We search 8 crystals that contain magnesium for a formation energy of -0.5475 eV/atom, within 0.0800 eV/atom, calculating one candidate at a time with PBE in Quantum ESPRESSO.

Previous calculations supply the following values of volume per atom:

```
candidate   structure  volume per atom (Å³)
MgSiO3            R3c                  8.65
MgScAu6         P-6m2                 18.08
SrMgO4           I422                 11.88
La4MgHgSe8        I-4                 26.68
SrMgZnN2         P2/m                 14.19
MgIn2SiO6       P-6m2                 11.75
Mg4ZnO5        I4/mmm                  9.71
Mg5In             R32                 22.98
```

For crystals that contain magnesium, previous calculations show a trend: the volume per atom and the formation energy mostly rise together. A larger volume per atom therefore suggests a higher formation energy.

1. First comes SrMgO4, whose formation energy is -1.4186 eV/atom.
2. This is too low, so a crystal with a larger volume per atom is next: SrMgZnN2, with 14.19 Å³. It gives -0.5030 eV/atom.

This result lies within the tolerance, which identifies the crystal being searched for.